## Selecting among crystals of space group C2/m by their formation energy

The question addressed here is which of 10 crystals of space group C2/m reaches a formation energy of -1.72 eV/atom, allowing a deviation of 0.07 eV/atom. Candidates were calculated singly with r2SCAN in the unnamed plane-wave code. The following table gives the previously known mean atomic mass for every candidate.

| candidate | mean atomic mass (u) |
|---|---|
| Zr3CN2 | 52.28 |
| ZrHf2Ti2N5 | 61.40 |
| In2Ge2O7 | 44.26 |
| Cs2CuAuO2 | 93.06 |
| Y3Sc2GaN6 | 42.53 |
| PdPt3Si8 | 76.36 |
| Zr2Ti2SiGe | 63.15 |
| Hf2V2WMo | 123.11 |
| CoW7 | 168.23 |
| MgAs2O6 | 30.02 |

Among crystals of space group C2/m, a higher mean atomic mass has in earlier results mostly gone together with a higher formation energy, and the search makes use of this.

Starting with In2Ge2O7, the result is -1.84 eV/atom. The next candidate is Zr3CN2, selected for its higher mean atomic mass of 52.28 u, since the previous value was too low. Its result is -1.70 eV/atom. This is the crystal that was looked for, and the search concludes after two runs.